## Pressure and the shear modulus of NbP (I4_1md): locating a target value

Exercise: at which pressure does the shear modulus of NbP (I4_1md) reach 99.42 GPa, within 0.80 GPa? We answer this with calculations using PET-OMAD-S in UPET. Only the following settings can be computed: 0, 3, 6 and 12 GPa.

First, a run at 0 GPa. This gives 93.24 GPa. The first run used a setting at one end of the range, and its value is too low. Only settings on one side remain. The next run uses 3 GPa. It gives 96.95 GPa.

Fit a straight line to the last two points. The target falls at about 5.0 GPa. So the next run is at 6 GPa. It gives 100.78 GPa. The search ends without a match. The results for 3 GPa and 6 GPa lie on either side of 99.42 GPa. Both miss the tolerance. We report 6 GPa, which comes closest with 100.78 GPa. Drawing a straight line between the two results gives about 4.9 GPa for the target.